Reaching a target volume per atom for Ge2Bi2Te5 (Cm) by varying the biaxial strain in the (100) plane

At which biaxial strain in the (100) plane does the volume per atom of Ge2Bi2Te5 (Cm) reach 34.66 Å³, within 0.10 Å³? We answer this with PET-OMat-S calculations in UPET. The choice is restricted to the settings -2, -1, 0, +1 and +2 %, since runs are possible at these values only.

Our first run is at 0 % and gives 34.18 Å³. It is well established that stretching a crystal usually gives it more volume. With the current value too low, the sensible next choice is +1 %, and it yields 34.71 Å³. Since this lies within the tolerance, no further runs are needed. If we interpolate between the runs, the point where the result equals 34.66 Å³ lies near +0.91 %.